The task is to find the biaxial strain in the (0001) plane at which the effective hole mass of WMoSe3S (P3m1) reaches 1.077 mₑ, to within 0.030 mₑ. Calculations with PBE+D3(BJ) in GPAW are used to answer it. For this study, calculations are possible at -3, -1.5, 0 and +1.5 % and at no other setting.

Starting at +1.5 %, the value obtained is 0.776 mₑ. The first result, taken at the end of the range, falls short of the target. That leaves settings on one side only, and -1.5 % is tried next, giving 1.071 mₑ. That lies within tolerance, and no further runs are needed.